For TiTaRe2 (P2/m), at which biaxial strain in the (001) plane does the volume per atom come to 15.340 Å³ within 0.010 Å³? This is settled by PBEsol calculations in SIESTA 5.4.2. We can run at -1.5, -1, -0.5 and 0 % and at no other settings.

At 0 % the calculation returns 15.422 Å³. Current result too high. Physically, stretching a crystal usually gives it more volume. That points towards −1 %, which returns 15.274 Å³.

On a straight line through the last two results, the target would lie at about −0.55 %. The nearest setting to hand is −0.5 %. It gives 15.345 Å³. That is within the tolerance of the target, so the search stops here after three runs.